Using MACE with MACE-MPA-0, the Young's modulus was computed candidate by candidate to find which of 10 crystals of space group P31m that contain nitrogen comes to 50.59 GPa within 8.00 GPa. From earlier calculations, the mean nearest-neighbour distance is already known for every candidate. These values are collected below.

\begin{tabular}{lr}
\hline
candidate & mean nearest-neighbour distance (Å) \\
\hline
TaNbN & 2.1623 \\
In6P5N & 2.4169 \\
NbAlN & 2.0580 \\
Ga3B2SbAs3N3 & 1.9308 \\
ZrAlN & 2.1218 \\
B6P5N & 1.8428 \\
Hf3W2MoC3N3 & 2.1976 \\
Sc2AlGa3P5N & 2.2564 \\
In6Sb5N & 2.5755 \\
In6As5N & 2.4767 \\
\hline
\end{tabular}

Earlier results for crystals of space group P31m that contain nitrogen show that those with a larger mean nearest-neighbour distance mostly have a lower Young's modulus. This trend guided the choice of candidates.

First in line is Hf3W2MoC3N3, yielding 235.21 GPa.

As the value is above the target, In6Sb5N is chosen next for its larger mean nearest-neighbour distance of 2.5755 Å, and it gives 51.65 GPa.

Because this result lies within the tolerance, this crystal is the one sought, identified after two runs.